We search 13 crystals that contain aluminium for a formation energy of −0.41 eV/atom, within 0.04 eV/atom, calculating one candidate after another with rev-vdW-DF2 as implemented in Quantum ESPRESSO.

For reference, the following table lists the mean nearest-neighbour distance of each candidate, taken from earlier calculations.

```json
[
  {"candidate": "AlBN2 (C2/m)", "mean nearest-neighbour distance (Å)": 1.539},
  {"candidate": "AlGe2SbSe5 (P3m1)", "mean nearest-neighbour distance (Å)": 2.704},
  {"candidate": "NbAlW (P-6m2)", "mean nearest-neighbour distance (Å)": 2.680},
  {"candidate": "AlGe2SbTe5 (P3m1)", "mean nearest-neighbour distance (Å)": 2.907},
  {"candidate": "AlB3N4 (Pm)", "mean nearest-neighbour distance (Å)": 1.544},
  {"candidate": "AlBN2 (P-3m1)", "mean nearest-neighbour distance (Å)": 1.663},
  {"candidate": "InAlN2 (Pmma)", "mean nearest-neighbour distance (Å)": 1.869},
  {"candidate": "Al2CuPbS5 (P3m1)", "mean nearest-neighbour distance (Å)": 2.469},
  {"candidate": "AlBN2 (Cm)", "mean nearest-neighbour distance (Å)": 1.592},
  {"candidate": "TiAlW (P-6m2)", "mean nearest-neighbour distance (Å)": 2.630},
  {"candidate": "AlPN2 (Pmma)", "mean nearest-neighbour distance (Å)": 1.747},
  {"candidate": "AlGe2SbS5 (P3m1)", "mean nearest-neighbour distance (Å)": 2.585},
  {"candidate": "AlBN2 (P-62m)", "mean nearest-neighbour distance (Å)": 1.559}
]
```

For crystals that contain aluminium, a larger mean nearest-neighbour distance has mostly gone along with a higher formation energy in earlier results. That trend guides which candidate to try.

The search opens with AlGe2SbS5, and its formation energy is −0.54 eV/atom. That is too low, so we turn to a crystal with a larger mean nearest-neighbour distance: AlGe2SbSe5, whose mean nearest-neighbour distance is 2.704 Å. It gives −0.40 eV/atom. This is the crystal we were looking for, so the search stops here.